The task is to find which of 14 crystals of space group P2/m has a Fermi velocity of 5.1 ×10⁵ m/s, within 0.2 ×10⁵ m/s. We calculate the Fermi velocity for one candidate at a time with PBE in GPAW 26.7.0.

The table below lists the mean nearest-neighbour distance of each candidate, taken from earlier calculations.

| candidate | mean nearest-neighbour distance (Å) |
|---|---|
| MnFe3 | 2.43 |
| TiTaRe2 | 2.69 |
| Ti2CoMo | 2.58 |
| Fe2NiPt | 2.60 |
| Ag3Pt | 2.81 |
| ZrW2Mo | 2.76 |
| Ta2VMn | 2.63 |
| AlCoCu2 | 2.48 |
| Ti2SiGe | 2.62 |
| Cu3Pt | 2.53 |
| TaNbRe2 | 2.75 |
| Ti2RuMo | 2.61 |
| NiPtMo2 | 2.67 |
| NbW3 | 2.77 |

The choice is guided by what earlier results show for crystals of space group P2/m: where the mean nearest-neighbour distance is larger, the Fermi velocity is mostly higher as well.

First we calculate Ti2RuMo and get 3.5 ×10⁵ m/s. That is too low, so we move to a crystal with a larger mean nearest-neighbour distance: TiTaRe2, at 2.69 Å. It gives 5.2 ×10⁵ m/s. With this result, the crystal we were after has been found.